Tuning the electron affinity of HfSe2 (single layer) by share of Se replaced by S

We want the share of Se replaced by S at which HfSe2 (single layer) has an electron affinity of 5.053 eV, with a tolerance of 0.008 eV. Each run is a PBEsol calculation in VASP 6.6.1. The available settings are 0, 16.7, 66.7, 83.3 and 100 %. Values between them cannot be run.

The first setting tried is 83.3 %, which gives 5.151 eV. This is too high. One run does not show which direction to go, so a second run is made at 16.7 %. It gives 5.052 eV. This is within the tolerance, so the search ends. If we interpolate between the runs, the setting for exactly 5.053 eV is about 17.4 %.